**Screening of crystals that contain protactinium for a target bulk modulus**

A bulk modulus of 185.16 GPa, to within 4.00 GPa, is sought among 9 crystals that contain protactinium. One candidate at a time is calculated with MACE-MPA-0 in MACE. For each candidate, the volume per atom from earlier calculations is given in the table below.

| candidate | structure | volume per atom (Å³) |
|---|---|---|
| PaN | rock salt | 15.239 |
| PaPt3 | P6_3/mmc | 18.182 |
| PaBa2YO6 | Fm-3m | 17.487 |
| PaBa2SmO6 | Fm-3m | 18.069 |
| PaSb2 | P4/nmm | 27.305 |
| PaBaO3 | cubic perovskite | 18.005 |
| PaBa2NdO6 | Fm-3m | 18.447 |
| PaN | NiAs type | 15.517 |
| PaN | wurtzite | 18.871 |

In earlier results for crystals that contain protactinium, the volume per atom and the bulk modulus mostly change in opposite directions: a larger volume per atom is accompanied by a lower bulk modulus. The choice of candidates follows this trend.

A first calculation is made for PaN (wurtzite), giving 105.14 GPa. Too low a value calls for a smaller volume per atom, and PaN (NiAs type), with 15.517 Å³, is calculated next, yielding 185.74 GPa. The target, 185.16 GPa, is met by this crystal, which is therefore the one sought.